# Search over biaxial strain in its plane for a target mean nearest-neighbour distance of PbSe (single layer)

We look for the biaxial strain in its plane that brings the mean nearest-neighbour distance of PbSe (single layer) to 2.822 Å, to within 0.003 Å, with MACE-MPA-0 calculations run in MACE. You can run the calculation at -2, -1, 0, +1 and +2 %, but at no other setting.

A first calculation at 0 % yields 2.836 Å. Since one run cannot tell which way lowers the value, the next run is at −2 %, giving 2.864 Å.

A straight line through the last two runs reaches the target near +1.0 %. The nearest available setting is +1 %, which gives 2.823 Å. That meets the target 2.822 Å within the tolerance. Search complete after three runs.

Below are the runs described above, in order of execution.

```
strain (%)  mean nearest-neighbour distance (Å)
0                                         2.836
−2                                        2.864
1                                         2.823
```